## Thickness of a hydrogen-capped film with (111) faces required for a target minimum direct gap in C (diamond)

For C (diamond), the thickness of a hydrogen-capped film with (111) faces that gives a minimum direct gap of 8.095 eV within 0.040 eV is determined with non-SCC DFTB+LJ, using DFTB+. Calculations can be carried out at 6.2, 10.3, 14.4 and 18.6 Å and at no other settings.

The initial calculation is performed at 6.2 Å and yields 8.565 eV.

10.3 Å was chosen next and gave 8.098 eV. It was selected because the first run, made at an extreme setting, gave a value that was too high, which leaves only the settings on one side.

The result is close enough to 8.095 eV, so the search is ended. In total, two runs were made.